This entry searches for the volume per atom at which the pressure of Be (bcc) is −13.0 GPa, allowing 1.0 GPa. LDA calculations in the unnamed code supply the values. The calculations can be set up at 6.57, 7.167, 7.44, 7.466, 7.764, 7.871, 8.063 and 8.362 Å³, and at no other settings.

At 7.764 Å³ the result is −5.0 GPa. The value so far is too high. Since a smaller volume means a higher pressure, the next run moves to 8.362 Å³, which gives −12.5 GPa. The result is within the tolerance, so no further runs are needed. The search took two runs in total.